This report covers a search for the biaxial strain in the (001) plane that gives Na2AlInSi4O12 (C2) a band gap of 6.287 eV within 0.010 eV, based on mBJ calculations in VASP. Relaxation of the structures had been done separately with PBE. The available settings are limited to -1.2, 0, +1.2 and +2.4 %, and no runs are possible in between.

The first run, at 0 %, gives 6.362 eV. Since the value is too high and one run does not show the trend, the next run is at +2.4 %. Result: 6.208 eV. The last two runs, joined by a straight line, point to roughly +1.2 %. Run at +1.2 %: 6.280 eV. This agrees with the target within tolerance, which ends the search.